**Strain along [110] under uniaxial stress and the mean nearest-neighbour distance of AlGa2As3 (I-4m2)**

Using VASP with PBE, runs for AlGa2As3 (I-4m2) at different values of strain along [110] under uniaxial stress are made until the mean nearest-neighbour distance comes within 0.0005 Å of 2.4877 Å. We can run at 0, +1, +2 and +3 %, with nothing in between.

First run at 0 %: 2.4845 Å. Because stretching a crystal usually moves its atoms apart, a value that is too low means stepping toward +1 %. Result: 2.4878 Å. That is within tolerance, so the search stops here.